# Which of the crystals of space group Cmmm that contain silicon has the desired bulk modulus?

The task is to find, among 10 crystals of space group Cmmm that contain silicon, a crystal with a bulk modulus of 148.56 GPa, give or take 6.00 GPa. Calculations with PBEsol, carried out in VASP, are made for one candidate after another. The table below lists, for each candidate, the formation energy obtained in earlier calculations.

```
candidate   formation energy (eV/atom)
HfSiO4                         -3.0635
LaYRu4Si4                      -0.9069
SrLaCu4Si4                     -0.5160
ScZrCo4Si4                     -0.8744
SrCaCu4Si4                     -0.4211
HfSiGe2O8                      -2.4197
Co3RuSi8                       -0.5059
TiSiO4                         -2.9329
ZrSiO4                         -2.9717
SiTeO4                         -1.6383
```

For crystals of space group Cmmm that contain silicon, earlier results suggest that the formation energy and the bulk modulus tend to move in opposite directions: a higher formation energy mostly comes with a lower bulk modulus. This guides the choice of candidates.

For the first candidate, HfSiO4, the bulk modulus is found to be 259.18 GPa. Since the value lies above the target, we turn to a crystal with a higher formation energy, namely LaYRu4Si4 with -0.9069 eV/atom, and obtain 151.36 GPa. Because this result meets the target of 148.56 GPa within the tolerance, this crystal is the one the search was after.